This search varies the biaxial strain in the (001) plane for LaTiSi2 (Pmn2_1). The target is a density of 5.236 g/cm³, give or take 0.007 g/cm³. The calculations use PET-OMAD-S in UPET. We can run at -0.5, 0, +0.5 and +1 %. No other settings are possible.

The search begins with a run at +1 %, which gives 5.221 g/cm³.

So far the result is too low. Since stretching a crystal usually lowers its density, the next run uses +0.5 %. The result is 5.258 g/cm³.

No setting meets the target. The results for the neighbours +0.5 % and +1 % bracket 5.236 g/cm³, but both miss the tolerance. The nearest is +1 %, at 5.221 g/cm³. Linear interpolation puts the target near +0.80 %.